The question is at which pressure the mean nearest-neighbour distance of HgO (rock salt) reaches 2.42 Å, within 0.01 Å. It is answered by MACE-MPA-0 calculations in MACE. The runs are restricted to 0, 4, 8, 12 and 16 GPa.

First, 16 GPa is tried. This gives 2.39 Å.

Because pressure usually brings the atoms closer together, a value that is too low indicates on which side the next setting should lie. The setting 8 GPa was taken and yielded 2.42 Å.

The target of 2.42 Å is reached within the tolerance. No further settings were tried.